For SiGeO4 (Cmmm), the task is to tune the shear strain between [001] and [010] until the mean nearest-neighbour distance is 1.8229 Å to within 0.0008 Å. The calculations were done with PBE in the unnamed code. Runs are limited to 0, +1.5, +3 and +4.5 %, and no other settings are available.

Starting at +4.5 %, the result is 1.8073 Å. Since the first run used an extreme setting and its value was too low, the search can only move one way from there. The next run, with +1.5 %, gave 1.8179 Å. From the last two runs, a linear estimate gives about +0.1 %. The next run is at 0 %, the closest setting available, and it gives 1.8233 Å. Good enough, as it's inside the tolerance, and the search ends there.